### Candidates from crystals that contain tellurium for a given density

Question: which of 10 crystals that contain tellurium has a density of 4.0 g/cm³, within 0.1 g/cm³? The density is calculated for one candidate at a time, with rev-vdW-DF2 in VASP 6.6.1.

Known mean atomic masses of the candidates:

| candidate | structure | mean atomic mass (u) |
|---|---|---|
| WMoTeSe3 | P-3m1 | 107.38 |
| Ga2TeS | R3m | 74.78 |
| GaIn3Te4 | P3m1 | 115.57 |
| TiCrTe4 | C2/m | 101.71 |
| ZrNbTe2S2 | P2/m | 83.91 |
| Zr4Te5Se3 | Pm | 103.32 |
| VMoTe3Se | P3m1 | 101.44 |
| Pb6Te3Se2S | Pmm2 | 151.33 |
| HfWMo2Te7Se | Pm | 127.20 |
| Na2Ga2TeSe3 | P3m1 | 68.74 |

Among crystals that contain tellurium, a higher mean atomic mass mostly goes with a higher density, according to earlier results. The choice follows this.

1. For TiCrTe4, taken first, the density is 6.5 g/cm³.
2. Since the value is too high, a crystal with a lower mean atomic mass is chosen next. This is Ga2TeS, with 74.78 u, and it gives 4.7 g/cm³.
3. To bring the value down, Na2Ga2TeSe3 is chosen (mean atomic mass 68.74 u, lower). Result: 4.0 g/cm³.

This crystal fits the target, and the search ends after three runs.